The task is to find, among 12 films with (101) faces, a crystal whose maximum atomic spin moment is 2.1 μB to within 0.1 μB. I run PBEsol calculations in GPAW 26.7.0 for one candidate after another.

The following table lists the mean nearest-neighbour distance for every candidate, as known from earlier calculations.

\begin{tabular}{lrrr}
\hline
candidate & crystal structure & film & mean nearest-neighbour distance (Å) \\
\hline
Ce2BiO2(101) & I4/mmm & 3.8 Å & 2.38 \\
FeGe2(101) & I4/mcm & 3.7 Å & 2.40 \\
Co2B(101) & I4/mcm & 7.9 Å & 2.05 \\
MnSn2(101) & I4/mcm & 6.2 Å & 2.66 \\
SrCo2P2(101) & I4/mmm & 10.6 Å & 2.34 \\
BaCo2As2(101) & I4/mmm & 7.4 Å & 2.46 \\
BaMn2Sb2(101) & I4/mmm & 4.2 Å & 2.75 \\
CsFe2As2(101) & I4/mmm & 7.2 Å & 2.55 \\
LaCo2P2(101) & I4/mmm & 7.1 Å & 2.31 \\
SrCo2As2(101) & I4/mmm & 3.7 Å & 2.41 \\
KFe2As2(101) & I4/mmm & 7.1 Å & 2.50 \\
Fe2B(101) & I4/mcm & 8.0 Å & 2.07 \\
\hline
\end{tabular}

Earlier results for films with (101) faces show that those with a larger mean nearest-neighbour distance mostly have a larger maximum atomic spin moment. I use this to guide my choice.

My first calculation is for Co2B(101), and it gives 1.2 μB. Too low, so the next candidate should have a larger mean nearest-neighbour distance. I pick LaCo2P2(101), with 2.31 Å, which gives 0.0 μB. The result for LaCo2P2(101) moved away from the target, against the rule of thumb, so the mean nearest-neighbour distance is not all that counts. I carry on with the search. To bring the value up, I go to a crystal with a larger mean nearest-neighbour distance: MnSn2(101) (2.66 Å). It gives 2.7 μB. A straight line through the last two results puts the target at a mean nearest-neighbour distance of about 2.58 Å. Of the crystals left, CsFe2As2(101) comes nearest, with 2.55 Å, and it gives 2.1 μB. So this is the crystal the search was after, and I stop here.